**VAlO3 (R32): strain along [11-20] under uniaxial stress required for a given volume per atom**

This search determined the strain along [11-20] under uniaxial stress at which the volume per atom of VAlO3 (R32) equalled 9.280 Å³ within 0.005 Å³, using PBEsol in Quantum ESPRESSO 7.5. Calculations could be carried out only at 0, +1, +2 and +3 %.

At +3 %, the starting point, the result was 9.316 Å³. The value so far was too high. Since stretching a crystal usually gives it more volume, the next run used +2 %, which gave 9.281 Å³. The target of 9.280 Å³ was thereby met within the tolerance, and the search ended after two runs.